Which of 12 crystals that contain zinc has a minimum direct gap of 2.675 eV, within 0.090 eV? The minimum direct gap is calculated for one candidate at a time, with HSE06@PBE in GPAW 26.7.0. The calculations used structures relaxed beforehand with PBE.

For all candidates, the mean atomic mass is known in advance. The values are as follows.

```
candidate          mean atomic mass (u)
ZnCdHgTe3 (Imm2)                    127
Zn2SO4 (P2/c)                        32
ZnCdC2S6 (R-3)                       39
Mg4ZnS5 (I4/m)                       32
ZnGeSn2O4 (Cm)                       55
YZnAsO (P4/nmm)                      61
Ca2ZnCdO4 (Pm)                       40
Zn4Hg4SeS7 (P3m1)                    85
Zn2TeSe (P3m1)                       84
ZnPbCl6 (R-3)                        61
Zn4TeSe2S (I-4)                      72
Zn2CdS3 (P3m1)                       57
```

The search was guided by earlier results for crystals that contain zinc. In these, the minimum direct gap is mostly smaller where the mean atomic mass is higher.

Zn4TeSe2S is calculated first. Its minimum direct gap comes out as 2.067 eV. The result is below the target. So the next candidate has a lower mean atomic mass: ZnGeSn2O4, at 55 u. It gives 2.640 eV. This is the crystal that was looked for. No further crystals were checked.